Search over biaxial strain in the (111) plane for a target bulk modulus in InP (zinc blende)

The aim is to find the biaxial strain in the (111) plane that brings the bulk modulus of InP (zinc blende) to 60.4 GPa, within 0.5 GPa. We answer this with PBEsol in Quantum ESPRESSO 7.5. The available settings are limited to -0.75, 0, +0.75 and +1.5 %.

The search begins at 0 %, which gives 66.6 GPa. The result lies above the target, so we probe +1.5 % to see which way the value moves. This run gives 60.1 GPa. This satisfies the tolerance, and the search concludes. We interpolate between the calculated points and find that exactly 60.4 GPa lies near +1.431 %.